The task is to find which of 11 crystals that contain carbon has a mean nearest-neighbour distance of 2.36 Å, within 0.03 Å. The mean nearest-neighbour distance is calculated for one candidate at a time with PBE in the unnamed plane-wave code. As a guide, the mean atomic mass of each candidate is tabulated below.

```
candidate,structure,mean atomic mass (u)
Hf3Ge2SnC2,P3m1,102.93
Ni8CN,Fm-3m,49.56
HfTaC2,P4/mmm,95.87
In2CN,R-3m,63.91
SiC11,Cm,13.35
SiC7,P3m1,14.02
HfTa2Mo2C5,C2/m,79.23
PbP2H5CI3,Amm2,55.57
TaVC2,P4/mmm,63.98
ZrTi2C3,P-3m1,37.17
W2SiC,R-3m,101.94
```

In earlier work on crystals that contain carbon, crystals with a higher mean atomic mass have mostly shown a larger mean nearest-neighbour distance. The next candidate is chosen with this in mind. Starting with W2SiC, the result was 2.28 Å. Too low. Following the rule of thumb, Hf3Ge2SnC2 was chosen next for its higher mean atomic mass of 102.93 u, and it gave 2.37 Å. The result matches the target of 2.36 Å, so this is the crystal that was looked for. The search took two runs.